The aim of this series of runs is to find the pressure at which the birefringence of AlBN2 (R3m) reaches -0.0112, within 0.0005. Each run is a PBEsol calculation in VASP. Runs can be carried out at 0, 2.5, 5 and 10 GPa and at no other settings.

At 0 GPa, the starting point, the calculation yields -0.0138. The search began at one end of the settings, where the result turned out too low. Only one direction was left open after that, and the following run, at 5 GPa, gave -0.0086.

From a straight line through the previous two points, the target should lie at about 2.5 GPa. The run at 2.5 GPa, the closest setting available, returns -0.0113. With this the search was complete, since the result is within the tolerance.